# The volume per atom of SrLaCuO4 (I4mm) as a function of biaxial strain in the (001) plane

Calculations with PBEsol in SIESTA are used to answer one question: at which biaxial strain in the (001) plane does SrLaCuO4 (I4mm) reach a volume per atom of 12.71 Å³, within 0.03 Å³? The choice is restricted. Runs are possible at -3, -1.5, 0, +1.5 and +3 %, and not at values in between.

At 0 %, the starting point, the value comes out as 12.98 Å³. Here the result is too high. Since stretching a crystal usually gives it more volume, we can tell where to look rather than guess. The next run uses −3 %, and it yields 12.61 Å³. Drawing a straight line through the last two results, we expect the target near −2.2 %. We run at −1.5 %, the closest setting available, and obtain 12.78 Å³. The settings −3 % and −1.5 % are neighbours, and the target of 12.71 Å³ lies between their results. Neither result is within the tolerance, though. The closest is −1.5 %, with 12.78 Å³. A straight line between the two results reaches the target at about −2.1 %.